The search looks among 10 crystals of space group Cm that contain sulfur for one with a minimum direct gap of 1.219 eV, to within 0.040 eV. Candidates are calculated one after the other with PBE+D3 in CP2K. The table below lists the volume per atom of every candidate, taken from earlier calculations.

```
candidate    volume per atom (Å³)
BiSb3S6                    24.960
Zn2Cd2Te3S                 29.185
Sn4SeS7                    23.773
AlGa2InS6                  20.304
BiSbS3                     25.378
InBi2SbS6                  24.996
Bi6Te4Se3S2                31.091
CuAg2TeS3I                 24.431
Cd2SbPS6                   23.480
Sb4Te3Se2S                 29.814
```

In earlier results for crystals of space group Cm that contain sulfur, volume per atom and minimum direct gap have mostly moved in opposite directions, a larger volume per atom going with a smaller minimum direct gap. This helps decide which candidate to try. For the first candidate, CuAg2TeS3I, the result is 0.809 eV. Since the value is too low, the search turns to a smaller volume per atom, choosing AlGa2InS6 (20.304 Å³). It gives 1.219 eV. That matches the target of 1.219 eV, and the search stops with this crystal.